**Determination of the biaxial strain in the (100) plane that yields a target volume per atom in ZrHf2TiSi4 (Pm)**

This section determines the biaxial strain in the (100) plane at which the volume per atom of ZrHf2TiSi4 (Pm) equals 16.19 Å³ to within 0.04 Å³, using PBEsol calculations in VASP. The set of settings at which runs are possible is limited to -1.5, -0.75, 0, +0.75 and +1.5 %.

Starting at 0 %, the calculation returns 16.34 Å³.

The current value is too high. It is known that stretching a crystal usually gives it more volume. The search therefore moves to −0.75 %, which yields 16.16 Å³.

With this result inside the tolerance, the search ends.

The setting at which the value would be exactly 16.19 Å³ is estimated by interpolation as about −0.625 %.